**Determination of the pressure at which Sn (diamond) reaches a specified shortest interatomic distance**

The aim is to determine the pressure for which Sn (diamond) attains a shortest interatomic distance of 2.561 Å, within a tolerance of 0.020 Å. The calculations are carried out in the unnamed code with PBE. Calculations are available only at the following settings: 0, 2.1, 4.5, 22.5 and 30 GPa.

At 0 GPa, the initial calculation yields 2.882 Å. So far the result is too high. It is known that pressure usually brings the atoms closer together. The search therefore moves to 4.5 GPa, which yields 2.788 Å.

Linear estimation from the two latest results suggests a setting of about 15.4 GPa. The nearest one available, 22.5 GPa, returns 2.606 Å. A straight line through the last two runs reaches the target at about 27.0 GPa. The nearest available setting is 30 GPa, which gives 2.560 Å. The result is within the tolerance, so no further run is needed. In total, four runs were made.